**Crystals that contain antimony: crystal with a given minimum direct gap**

Target: a minimum direct gap of 3.64 eV within 0.10 eV. Candidates: 9 crystals that contain antimony. Calculations: HSE06@PBE, GPAW, one at a time. Structures: relaxed with r2SCAN before these calculations.

The mean atomic mass of each candidate is already known:

\begin{tabular}{lrr}
\hline
candidate & structure & mean atomic mass (u) \\
\hline
RbSbF6 & R-3 & 40.2 \\
K2TaSbO6 & Fm-3m & 47.7 \\
AlGa2SbAs2 & Cm & 73.0 \\
TaSbO5 & I4mm & 54.7 \\
Rb3SbBr6 & Fm-3m & 85.8 \\
Al2GaIn2Sb5 & Cm & 96.2 \\
B2SbAs & Pm & 54.6 \\
RbSn2Sb3O12 & R-3 & 48.9 \\
K2AgSbCl6 & Fm-3m & 52.1 \\
\hline
\end{tabular}

In earlier results for crystals that contain antimony, the minimum direct gap is mostly smaller where the mean atomic mass is higher. This is used to select among the candidates. For AlGa2SbAs2, the first candidate, the minimum direct gap is 1.25 eV. Too low, so a crystal with a lower mean atomic mass is next: K2AgSbCl6, with mean atomic mass 52.1 u. It gives 3.34 eV. The last two results, joined by a straight line, place the target near a mean atomic mass of 49.1 u. RbSn2Sb3O12, with 48.9 u, comes nearest and gives 3.56 eV. This crystal is the one sought, and the search ends.